From a set of 11 crystals of space group Cmmm that contain tungsten, a crystal with a Young's modulus of 262.9 GPa, within 6.0 GPa, is to be found by successive PET-OMAD-S calculations with UPET 0.3.1.

The following table lists the candidates together with their formation energy, taken from earlier calculations.

```
candidate  formation energy (eV/atom)
WMoSi4                         -0.525
WSiGe                          -0.211
AlW                             0.032
Ta5WC6                         -0.535
W3MoSi8                        -0.484
NbW5                           -0.026
WMo                             0.000
NbWMo2                         -0.037
TaW3                           -0.034
TaWGe4                         -0.132
TaNbW12                        -0.016
```

In previous results for crystals of space group Cmmm that contain tungsten, the formation energy and the Young's modulus tend to move in opposite directions, so a higher formation energy is taken to indicate a lower Young's modulus when candidates are selected. The first candidate, TaWGe4, yields a Young's modulus of 289.2 GPa. Since this result is too high, a crystal with a higher formation energy is selected next: TaW3, with -0.034 eV/atom, which gives 260.6 GPa. This result is within the tolerance, so this crystal was identified as the one sought.